## A target defect formation energy among point defects in crystals that contain oxygen

The aim is to find which of 11 point defects in crystals that contain oxygen has a defect formation energy of 9.139 eV to within 0.400 eV. Candidates are taken one at a time and calculated with PET-OMat-S in UPET.

The candidates and their outward shift of the neighbours, as known from earlier calculations, are these:

```
candidate  crystal structure                                                                defect  mean outward shift of neighbours (Å)
MgZnO2                  P3m1  Mg vacancy, +2% biaxial strain in the (0001) plane, cell of 35 atoms                                 0.240
La2LuY3O9                 Cm                      La-on-Y antisite (site 1 of 3), cell of 30 atoms                                 0.079
ZnAlInO4                 R3m                                          Zn vacancy, cell of 48 atoms                                 0.158
ZnCdO2                  P3m1                            Zn vacancy (site 1 of 2), cell of 31 atoms                                 0.249
LiBiO3                   R-3                                          Bi vacancy, cell of 39 atoms                                 0.332
Zr3HfO8                 Amm2                            Zr vacancy (site 1 of 2), cell of 23 atoms                                 0.169
Mg4ZnCdO6              P-3m1                                   Zn-on-Cd antisite, cell of 48 atoms                                −0.098
ZrHfO4               P-42_1m                                   Hf-on-Zr antisite, cell of 24 atoms                                −0.015
CdO                rock salt                                          Cd vacancy, cell of 31 atoms                                 0.166
Ge4SN4O                   Cm                            Ge vacancy (4-fold site), cell of 29 atoms                                 0.090
NaTiO2                  R-3m                                   Na-on-Ti antisite, cell of 28 atoms                                 0.169
```

Among point defects in crystals that contain oxygen, a larger outward shift of the neighbours mostly goes with a higher defect formation energy, according to earlier results. This guided which candidate to try next. For the Zn vacancy in ZnAlInO4, the first candidate, the calculated defect formation energy is 5.545 eV. Since the value is too low, the next choice is the Mg vacancy in MgZnO2, with a larger outward shift of the neighbours of 0.240 Å. Its result is 8.102 eV. A linear estimate from the last two results gives an outward shift of the neighbours of about 0.273 Å. The closest remaining candidate is the Zn vacancy in ZnCdO2, at 0.249 Å. It gives 5.475 eV. Here the result for the Zn vacancy in ZnCdO2 went against the trend in outward shift of the neighbours, moving away from the target. We take this into account and continue. Since the value is too low, the next choice is the Bi vacancy in LiBiO3, with a larger outward shift of the neighbours of 0.332 Å. Its result is 9.204 eV. This crystal therefore meets the requirement, which completes the search after four runs.